The task is to find the strain along [100] under uniaxial stress at which AlGa2As3 (I-4m2) has a band gap of 0.800 eV, within 0.008 eV. The calculations use PBE in SIESTA. The structures were relaxed with PBEsol before these calculations. The available settings are limited to 0, +0.75, +1.5 and +2.25 %.

A first calculation at 0 % yields 0.912 eV. The first run used a setting at one end of the range. Its value was too high. Only settings on one side remain. The next run uses +1.5 %. It gives 0.799 eV. This meets the target of 0.800 eV. The search took two runs. For exactly 0.800 eV, interpolation between the runs gives about +1.487 %.